### Adjusting the pressure to give Sn (diamond) a chosen volume per atom

For Sn (diamond), the task is to find the pressure at which the volume per atom comes to 33.9 Å³, give or take 0.1 Å³. The runs were done with r2SCAN in the unnamed code. Since the calculations can only be done at 0, 0.5, 1, 1.5 and 2 GPa, the question really comes down to which of these settings gets closest.

Starting at 0 GPa, the value is 35.4 Å³. The current result is too high, and pressure lowers the volume per atom. Putting those two together, the next setting to try was 0.5 GPa. It gave 35.0 Å³.

If the value changed linearly, the target would be reached near 1.88 GPa. So the next run is at 2 GPa, the nearest setting available, giving 33.9 Å³. This result is within the tolerance, which ends the search.